**Finding the strain along [11-20] under uniaxial stress at which Ge (P6_3/mmc) reaches a target volume per atom**

Target: a volume per atom of 23.43 Å³ ± 0.02 Å³ for Ge (P6_3/mmc). Runs with AM05 in VASP vary the strain along [11-20] under uniaxial stress until the target is met. Runs are possible only at 0, +0.8, +1.6 and +2.4 %.

A run at 0 % opens the search with 23.20 Å³.

Because stretching a crystal usually gives it more volume, a value that is too low calls for a step toward +1.6 %. That run yields 23.43 Å³. With this result inside the tolerance, the search ends. It takes two runs in all.